The target is a density of 9.15 g/cm³ for GaAuTe2 (R-3m), with a tolerance of 0.02 g/cm³. We vary the pressure and compute each setting with PBE+D3 in CP2K 2026.2. We restrict the calculations to the settings 0, 1, 2 and 4 GPa, since the setup admits no others.

We begin with a run at 0 GPa. It gives 8.90 g/cm³. The current value is too low. Since pressure raises the density, the search moves to 2 GPa, which gives 9.14 g/cm³. This lies within the tolerance, and the search ends after two runs.